# Screening of crystals of space group I-4 by shear modulus

The task is to find which of 13 crystals of space group I-4 has a shear modulus of 50.35 GPa, within 2.00 GPa. The shear modulus is calculated for one candidate at a time with PET-MAD-S 1.6 in UPET 0.3.1. The mean nearest-neighbour distance of each candidate is known from earlier calculations and is listed below.

| candidate | mean nearest-neighbour distance (Å) |
|---|---|
| BeAg2SnS4 | 2.27 |
| GeSn5N8 | 1.97 |
| BeCdSn2P4 | 2.34 |
| CaAlGaSe4 | 2.47 |
| CaMgInAgSe4 | 2.62 |
| BeSn2PbAs4 | 2.46 |
| Sr2WMoO8 | 1.91 |
| BaW2PbO8 | 1.93 |
| InCuSn2P4 | 2.39 |
| Si4SnC5 | 1.92 |
| Ca2WMoO8 | 1.89 |
| MgHfCu2Te4 | 2.64 |
| AlGa4Bi5 | 2.75 |

In earlier work on crystals of space group I-4, crystals with a larger mean nearest-neighbour distance have mostly shown a lower shear modulus. The next candidate is chosen with this in mind.

1. First, InCuSn2P4 was calculated, giving 32.87 GPa.
2. Too low. Following the rule of thumb, BeAg2SnS4 was chosen next for its smaller mean nearest-neighbour distance of 2.27 Å, and it gave 19.68 GPa.
3. For BeAg2SnS4, the result moved in the wrong direction. This shows that the mean nearest-neighbour distance is not all that matters. The search continues with the remaining candidates. As the value is too low, the search moved to a smaller mean nearest-neighbour distance, choosing GeSn5N8 (1.97 Å). The calculation gave 50.42 GPa.

This identifies the crystal in question, and no further candidates were examined.